The task is to find a crystal with a density of 3.38 g/cm³, within 0.20 g/cm³, among 10 crystals with the zinc-blende structure. Each candidate is calculated separately with PBE in VASP.

For each candidate, the mean atomic mass is known in advance, as listed below.

```
candidate  mean atomic mass (u)
CdSb                        117
MnSi                         42
AlSb                         74
AlP                          29
NaS                          28
ErS                         100
AlAs                         51
GdO                          87
ScAs                         60
GaBi                        139
```

Earlier results for crystals with the zinc-blende structure show that those with a higher mean atomic mass mostly have a higher density. This trend guides the choice of the next candidate.

1. For AlSb, the first candidate, the calculation yields 4.08 g/cm³.
2. The value lies above the target. A lower mean atomic mass is called for, and ScAs, at 60 u, gives 3.47 g/cm³.

This lies within the tolerance. This crystal is the one that was sought.